For Cu2SnS3 (Cm), we want to find the strain along [100] under uniaxial stress at which the volume per atom comes to 20.12 Å³, within 0.01 Å³. We answer this with calculations using r2SCAN in VASP 6.6.1. The settings available to us are limited to -2, -1, 0, +1 and +2 %, so the search has to stay within these values.

The first run, at 0 %, gives 20.07 Å³.
The value so far is too low. We know that stretching a crystal usually gives it more volume, so the next setting should lie on the side this points to. We try +2 %, which gives 20.18 Å³.
The last two runs define a straight line, and that line reaches the target near +0.9 %. The closest setting on offer is +1 %. It gives 20.13 Å³.
This is within the tolerance, so we stop. In total the search needed three runs.